Choice of share of B replaced by Ga for a target mean nearest-neighbour distance in BP (zinc blende)

I ask at which share of B replaced by Ga the mean nearest-neighbour distance of BP (zinc blende) reaches 2.358 Å, within 0.020 Å, and answer it with PET-MAD-S 1.6 calculations in UPET 0.3.1. I can only run calculations at the following settings: 0, 25, 50, 75 and 100 %.

Beginning with 25 %, I get 2.046 Å. This lies too low, but from one point I cannot tell which way the setting should move. A second run at 75 % gives 2.160 Å. The direction was right but the step too short. At 100 %, further on, the result is 2.359 Å. This meets the target of 2.358 Å within the tolerance, so no further run is needed.